Our task is to find, among 9 crystals that contain bismuth, a crystal whose band gap is 0.49 eV, within 0.10 eV. Each candidate is calculated in turn with WC, using SIESTA.

For each candidate, the table lists the formation energy from earlier calculations.

```
candidate,structure,formation energy (eV/atom)
GeBiSbSe4,I-4m2,-0.21
LuScBiSb,R3m,-0.88
K4CdBi2,R-3m,-0.38
Co3Bi2S2,C2/m,-0.26
GaInBi2O6,R3,-1.46
AlBiO3,R3c,-2.32
Na2SnBi5,I4/mmm,-0.15
ScGaBi2O6,R3,-2.01
Ba2TaBiO6,C2/m,-2.71
```

We let earlier results for crystals that contain bismuth guide the choice. In those, a higher formation energy mostly came with a smaller band gap.

1. Starting with Co3Bi2S2, we obtain 0.00 eV.
2. The result is below the target. We therefore try K4CdBi2, with a lower formation energy of -0.38 eV/atom, and obtain 0.46 eV.

This crystal meets the requirement, which completes the search.